**YCo5 (P6/mmm): reaching a target density by varying the biaxial strain in the (0001) plane**

Search for YCo5 (P6/mmm): at what biaxial strain in the (0001) plane is the density equal to 8.203 g/cm³, within 0.008 g/cm³? Each run is a PBEsol calculation in VASP. Runs are available only at -1.5, -1, -0.5 and 0 %.

The first run is at 0 %. It gives 8.107 g/cm³. Current value: too low. It is known that stretching a crystal usually lowers its density. That points to -1 %, which gives 8.206 g/cm³.

This is within the tolerance. The search ends. Exactly 8.203 g/cm³ would lie at about -0.970 %, interpolated between runs.